## Determination of the pressure giving a set lattice parameter c for CaCuSnO4 (I4mm)

Question: at which pressure does the lattice parameter c of CaCuSnO4 (I4mm) reach 11.43 Å, within 0.01 Å? Answered by calculations with PBEsol in GPAW 26.7.0. The admissible settings are 0, 1.5, 3 and 6 GPa, and no others.

First run, at 0 GPa: 11.50 Å. It is known that pressure usually shortens the lattice parameters. With the value too high, the search moves to 1.5 GPa, which gives 11.43 Å. The target is 11.43 Å, and this result is within the tolerance. Total: two runs.